We have 11 films with (0001) faces that contain oxygen and want one whose electron affinity is 3.60 eV, give or take 0.20 eV. The electron affinity is calculated with PBE0@PBE in GPAW 26.7.0, one candidate at a time. The crystal structures were relaxed beforehand with PBEsol.

We already have the band gap for all candidates from earlier work, as follows.

```
candidate      crystal structure                    film  band gap (eV)
SiO2(0001)                P3_221                   9.1 Å          6.395
Ga2O3(0001)                 R-3c                   6.7 Å          5.689
Al2O3(0001)                 R-3c                  13.0 Å          7.345
GeO2(0001)                P3_121                   5.7 Å          4.649
SnO2(0001)                P3_121                  10.4 Å          4.072
CO2(0001)                 P3_121                   6.1 Å          8.114
Rh2O3(0001)                 R-3c                   9.2 Å          2.388
GaInO3(0001)                 R-3                   9.4 Å          4.207
MgGeO3(0001)                 R-3                   9.2 Å          6.270
Y2O3(0001)                  R-3c                   7.5 Å          5.016
Al3GaO6(0001)                  –  9 Å, Ga at the surface          6.513
```

In earlier results for films with (0001) faces that contain oxygen, those with a larger band gap have tended to show a smaller electron affinity, and we use that to choose the next candidate.

We began with GeO2(0001), whose electron affinity comes out at 5.27 eV. Too high. Going to a larger band gap, we tried SiO2(0001) (6.395 eV) and got 3.74 eV. That matches the target of 3.60 eV, so this crystal is our answer and the search is done.